Among 9 crystals of space group P-42_1c, one with a formation energy of -1.228 eV/atom is sought. The tolerance is 0.030 eV/atom. Calculations run one by one with GPAW and PBEsol. The mean nearest-neighbour distance of every candidate is known from earlier calculations. It is listed below.

\begin{tabular}{lr}
\hline
candidate & mean nearest-neighbour distance (Å) \\
\hline
In4Te & 3.01 \\
In4S & 2.87 \\
Ga4Te & 2.71 \\
Na3AsS4 & 2.44 \\
Pd4Se & 2.46 \\
Na3PSe4 & 2.50 \\
Na3AsSe4 & 2.58 \\
Bi2O3 & 2.13 \\
In4Se & 2.99 \\
\hline
\end{tabular}

Among crystals of space group P-42_1c, a larger mean nearest-neighbour distance mostly goes with a higher formation energy. This rule comes from earlier results. It is used to pick the next candidate. The calculation for Na3AsS4 comes first. Its formation energy is -0.782 eV/atom. The value is too high. The search moves to a smaller mean nearest-neighbour distance. For Bi2O3, with 2.13 Å, the result is -1.233 eV/atom. With this result the search is complete after two runs. This crystal is the answer.